The target is a mean nearest-neighbour distance of 3.1188 Å for Sr3BiAs (Pm-3m), to within 0.0080 Å. The setting varied is pressure, and each run uses PBE in GPAW. Of all possible settings, only 0, 1.5, 3 and 4.5 GPa are covered by calculations.

The search begins at 0 GPa, with a result of 3.1844 Å. At this point the value is too high. From physics, pressure usually brings the atoms closer together, so 1.5 GPa comes next, with a result of 3.1343 Å. A further step in the same direction, to 3 GPa, returns 3.0925 Å. No setting meets the target. Neighbouring settings 1.5 GPa and 3 GPa give results on either side of 3.1188 Å, both outside the tolerance. Of the two, 1.5 GPa comes closest with 3.1343 Å, and a linear interpolation places the target at about 2.1 GPa.

All runs are collected in the following table, in the order carried out.

| pressure (GPa) | mean nearest-neighbour distance (Å) |
|---|---|
| 0 | 3.1844 |
| 1.5 | 3.1343 |
| 3 | 3.0925 |